This search asks at which biaxial strain in the (0001) plane ScGaN2 (R-3m) reaches a mean nearest-neighbour distance of 2.1854 Å, within 0.0020 Å. Quantum ESPRESSO with PBEsol supplies the values. The available runs use -1, 0, +1 and +2 %, and nothing lies in between.

The first run, at 0 %, gives 2.1616 Å. So far the value is too low. We know that stretching a crystal usually moves its atoms apart. This points to +1 % as the next setting, and it yields 2.1738 Å. The last two runs, joined by a straight line, point to about +2.0 %. At +2 %, the nearest available setting, we find 2.1863 Å. This lies within the tolerance, so the search stops after three runs.

We now gather the runs described so far into one table, keeping the order in which they are carried out.

| strain (%) | mean nearest-neighbour distance (Å) |
|---|---|
| 0 | 2.1616 |
| 1 | 2.1738 |
| 2 | 2.1863 |